At which biaxial strain in the (001) plane does the density of Si2Ge3SnN8 (Pm) come to 4.70 g/cm³? We accept results within 0.01 g/cm³. The calculations use PBE in VASP. Only the following settings are possible for the runs: -0.5, 0, +0.5 and +1 %.

We begin with a run at +0.5 %. It gives 4.74 g/cm³.

It is known that stretching a crystal usually lowers its density. The current value is too high, so the next setting was +1 %. This run gave 4.71 g/cm³.

That is close enough to the target of 4.70 g/cm³. The search stops here.